Finding a target electron affinity among films with (010) faces

The search covers 8 films with (010) faces and looks for an electron affinity of 3.8 eV ± 0.1 eV. Each candidate gets its own SCAN calculation in GPAW. The geometries are those relaxed beforehand with PBEsol. Earlier calculations supply the band gaps listed here for all candidates.

| candidate | crystal structure | film | band gap (eV) |
|---|---|---|---|
| AlH3(010) | Pnnm | 11.0 Å | 3.4 |
| Al3As2P(010) | Cc | 11.9 Å | 1.3 |
| Sr2Ca2H7Br(010) | – | 14 Å, Br at the surface | 3.6 |
| Al3Ga2As3P2(010) | Cm | 4.0 Å | 2.1 |
| Si3Ge4C(010) | Cm | 3.8 Å | 0.6 |
| NaAgH2F4(010) | C2/m | 8.8 Å | 3.1 |
| Li5BrCl4(010) | Immm | 10.3 Å | 5.7 |
| AlGaB2N4(010) | Cm | 7.1 Å | 2.4 |

The choice follows a trend seen in earlier results for films with (010) faces. Those with a larger band gap mostly have a smaller electron affinity.

The first candidate is NaAgH2F4(010), with an electron affinity of 2.9 eV.

The result stays under the target. The next candidate, Al3Ga2As3P2(010), has a smaller band gap (2.1 eV) and gives 3.7 eV.

The value falls within the tolerance, which makes this the crystal the search looks for.